We look for the biaxial strain in the (100) plane that brings the strain normal to the plane of Pb6Te2SeS3 (C2/m) to 0.7 % (tolerance 0.1 %), calculating with PBE in the unnamed plane-wave code. The choice is limited to -1, -0.5, +0.5 and +1 %. Settings in between can't be run.

Run one is at +0.5 % and yields -0.4 %.
The value so far is too low. Since a crystal that is stretched in a plane usually gets thinner across it, the next setting to try is -1 %. It gives 0.7 %.
This meets the target, and we stop.